**Pressure required for a target density in CaCN2 (R-3m)**

For CaCN2 (R-3m), the pressure giving a density of 2.354 g/cm³, within 0.010 g/cm³, was sought. The runs used PBEsol in VASP. Runs were available for 0, 2, 4, 6 and 8 GPa, and only for these.

The search began at 8 GPa, which gave 2.555 g/cm³. It is known that pressure raises the density. With the value too high, 6 GPa was chosen next and gave 2.503 g/cm³. Taking a straight line through the previous two runs, the target lay at about 0.3 GPa. 0 GPa was the nearest setting available and gave 2.324 g/cm³. Since the results at 0 GPa and 6 GPa bracketed the target, the next run was at 4 GPa, which lies between them. The result was 2.447 g/cm³. The target was enclosed by the runs at 0 GPa and 4 GPa. The next run, at 2 GPa, lay between them and gave 2.388 g/cm³. No setting met the tolerance. The target of 2.354 g/cm³ lay between the results for the neighbouring settings 0 GPa and 2 GPa, but neither was close enough. The closest was 0 GPa, with 2.324 g/cm³, and a straight line between the two results reached the target at about 0.9 GPa.